The question here is at which thickness of a film with (001) faces the band gap of KCl (rock salt) reaches 4.98 eV, within 0.01 eV. We answer it with PBE calculations in GPAW. These calculations start from structures that had previously been relaxed with PBEsol. The calculations are restricted to the following settings: 6.2, 9.4, 12.5 and 15.6 Å.

Starting at 6.2 Å, we obtain 4.89 eV. Since the value from the first run is too low and that run already used the end of the range, every remaining candidate lies on one side. The next candidate, 12.5 Å, gives 4.96 eV. The direction was right and the step too short. A run further on, at 15.6 Å, gives 4.98 eV. This is within the tolerance, and the search ends with three runs in total.